Ionisation energy search among films that contain germanium

Task: find which of 12 films that contain germanium has an ionisation energy of 4.691 eV, within 0.030 eV. Ionisation energy calculated one candidate at a time with PBE in GPAW.

Candidates with their mean nearest-neighbour distance, as calculated before:

```
candidate        crystal structure                    film  mean nearest-neighbour distance (Å)
SiGe2Pb(11-20)                 R3m                   4.2 Å                               2.4980
GeSnTeSe(11-20)                R3m                   8.5 Å                               2.7123
Ge2TeS(010)                     Cm                   4.0 Å                               2.5302
GeTe(11-20)                    R3m                   8.4 Å                               2.8074
HfPtGe2(100)                Pmn2_1                   3.9 Å                               2.5571
Si6GeC(11-20)                 P3m1                   9.2 Å                               2.1780
GeSnO4(001)                   P2/c                  10.1 Å                               1.9091
ZnGeAs2(110)                 I-42d                   8.1 Å                               2.4399
Si2GeC(11-20)                  R3m                   3.4 Å                               1.9443
SnGeSiC(11-20)                P3m1                   3.8 Å                               2.0077
GeSe2(100)                    Fdd2                   6.9 Å                               2.3531
Ge5S4O6(0001)                    –  10 Å, S at the surface                               1.8916
```

Among films that contain germanium, those with a larger mean nearest-neighbour distance have mostly had a lower ionisation energy in earlier results, so the search uses mean nearest-neighbour distance as a guide.

Start with Si2GeC(11-20): 4.796 eV. Above target, so larger mean nearest-neighbour distance next: Si6GeC(11-20), mean nearest-neighbour distance 2.1780 Å, gives 4.933 eV. Si6GeC(11-20) moved the result away from the target, against the rule of thumb. Mean nearest-neighbour distance does not decide alone. Search continues. Since the value exceeds the target, GeSe2(100) follows, with a larger mean nearest-neighbour distance (2.3531 Å) and a result of 5.364 eV. Against the heuristic: GeSe2(100) is further from the target. Mean nearest-neighbour distance is not all that counts. Continuing. A larger mean nearest-neighbour distance should lower the result. Candidate HfPtGe2(100) (2.5571 Å) gives 4.151 eV. From the last two results, linearly, target at mean nearest-neighbour distance ≈ 2.4663 Å. ZnGeAs2(110) comes closest with 2.4399 Å and gives 4.949 eV. Linear estimate puts the mean nearest-neighbour distance at about 2.4778 Å, so SiGe2Pb(11-20) (2.4980 Å) is next. It gives 4.696 eV. That meets the target of 4.691 eV, so this crystal is the one looked for. Stopped after six runs.